### Screening crystals of three elements for a target effective hole mass

Among 11 crystals of three elements, one with an effective hole mass of 0.264 mₑ, within 0.050 mₑ, is sought. Calculations with optB88-vdW in SIESTA 5.4.2 are run one candidate at a time.

We start from known values of the band gap. Earlier calculations give them for all candidates, as listed below.

\begin{tabular}{lrr}
\hline
candidate & structure & band gap (eV) \\
\hline
LiScO2 & P6\_3/mmc & 3.8 \\
RbNaS3 & Cmc2\_1 & 1.1 \\
Rb2Pt3S4 & Fmmm & 1.2 \\
GaInS2 & R3m & 0.7 \\
AlIn3N4 & Cm & 0.3 \\
Si3Ge3N8 & Pm & 3.0 \\
Cd3Se2S & I-4m2 & 0.6 \\
Li6SeS2 & I4/mmm & 3.4 \\
Zn4TeSe3 & R3m & 0.4 \\
Li3AgCl4 & Pm-3m & 1.8 \\
Ga2InN3 & I-4m2 & 0.5 \\
\hline
\end{tabular}

For crystals of three elements, earlier results link the band gap and the effective hole mass. A larger band gap mostly means a larger effective hole mass. The choice of candidates follows this rule. We start with AlIn3N4, which gives 0.161 mₑ. The result is below the target. The next choice is Ga2InN3, with a larger band gap of 0.5 eV. It gives 0.174 mₑ. This is too low, so the next candidate has a larger band gap: GaInS2, with 0.7 eV. It gives 0.247 mₑ. This crystal meets the target. The search took three runs.